Calculations with PBEsol, performed in Quantum ESPRESSO 7.5, are used to determine the pressure at which MgAg (CsCl type) attains a mean nearest-neighbour distance of 2.7770 Å, to within 0.0040 Å. The set of settings at which calculations were possible is limited to 0, 2, 4, 6 and 8 GPa.

Calculated at 0 GPa, the value is 2.8390 Å.
Given that the present result is too high, and given that pressure usually brings the atoms closer together, the appropriate next setting is 4 GPa. It gives 2.7939 Å.
The last two results, joined by a straight line, indicate a setting of about 5.5 GPa. The next run uses the closest available value, 6 GPa, and gives 2.7747 Å.
The target is thus reached within the tolerance, and the search ends here.